Finding the strain along [110] under uniaxial stress that gives SrWO4 (I4_1/a) the wanted uniaxial stress

This search concerns SrWO4 (I4_1/a). We want the strain along [110] under uniaxial stress at which its uniaxial stress is -1.415 GPa, within 0.200 GPa. All runs use PET-OMat-S in UPET. You can run the calculation at -3, -1.5, +1.5 and +3 %, but at no other setting.

Run 1 is at +1.5 %. We get 1.087 GPa.

So far the result is too high. We use a known fact here: more stretching needs more tensile stress. This points to -3 %, which gives -2.613 GPa.

A straight line through the last two points crosses the target near -1.5 %. The closest setting we can run is -1.5 %. It gives -1.276 GPa.

That meets the target of -1.415 GPa. No more runs are needed.